At what pressure does the lattice parameter a of MgNi3C (Pm-3m) come to 3.735 Å, within 0.003 Å? I answered this with PBEsol calculations in the unnamed plane-wave code. The calculations were limited to the settings 0, 3, 6 and 12 GPa. Any answer therefore refers to one of these values rather than to a point in between.

A first run was made at 0 GPa, and the result is 3.772 Å.

It is known that pressure usually shortens the lattice parameters. As the result up to this point was too high, this pointed towards 6 GPa, which gave 3.736 Å.

The run at 6 GPa gives 3.736 Å, close enough to 3.735 Å, and the search stopped here after two runs.